Matching a set effective hole mass: survey of crystals that contain lanthanum

The task is to find which of 14 crystals that contain lanthanum has an effective hole mass of 1.723 mₑ, to within 0.060 mₑ. The effective hole mass is calculated for one candidate at a time with PBEsol in Quantum ESPRESSO. The table below lists the band gap of every candidate, as obtained in earlier calculations.

```json
[
  {"candidate": "La4Ti3O12", "structure": "R-3", "band gap (eV)": 2.975},
  {"candidate": "LaYBr3Cl3", "structure": "P-6", "band gap (eV)": 3.421},
  {"candidate": "La2Si3N4O3", "structure": "P-42_1m", "band gap (eV)": 2.838},
  {"candidate": "La2AlGaO6", "structure": "P4/mcc", "band gap (eV)": 3.419},
  {"candidate": "KLaC2O6", "structure": "Cm", "band gap (eV)": 4.113},
  {"candidate": "LaTaPb2O6", "structure": "C2/m", "band gap (eV)": 1.822},
  {"candidate": "LaScHf2O7", "structure": "C2", "band gap (eV)": 4.104},
  {"candidate": "SrLaGaO4", "structure": "I4mm", "band gap (eV)": 3.275},
  {"candidate": "La4Y2O9", "structure": "C2/m", "band gap (eV)": 3.758},
  {"candidate": "La4SeSO4", "structure": "C2/m", "band gap (eV)": 2.631},
  {"candidate": "LaYAl2O6", "structure": "Fm-3m", "band gap (eV)": 3.060},
  {"candidate": "LaYSe3", "structure": "P3m1", "band gap (eV)": 1.503},
  {"candidate": "La2ScInO6", "structure": "R3", "band gap (eV)": 4.086},
  {"candidate": "LaScAl2O6", "structure": "P4/mmm", "band gap (eV)": 1.976}
]
```

Earlier results for crystals that contain lanthanum show that those with a larger band gap mostly have a larger effective hole mass. This guides the choice of candidates.

1. The first calculation, for La4SeSO4, yields 1.122 mₑ.
2. This is below the target, so a crystal with a larger band gap was chosen next: LaYBr3Cl3, whose band gap is 3.421 eV. It gives 0.903 mₑ.
3. Contrary to the rule of thumb, LaYBr3Cl3 took the value further from the target, which shows that more than the band gap is involved. Next comes KLaC2O6, chosen for its larger band gap of 4.113 eV because the last result was too low, and it yields 2.951 mₑ.
4. From the last two results, a linear estimate puts the target at a band gap of roughly 3.698 eV. Among those left, La4Y2O9 is nearest with 3.758 eV. It yielded 1.740 mₑ.

This is the crystal sought, and the search ends after four runs.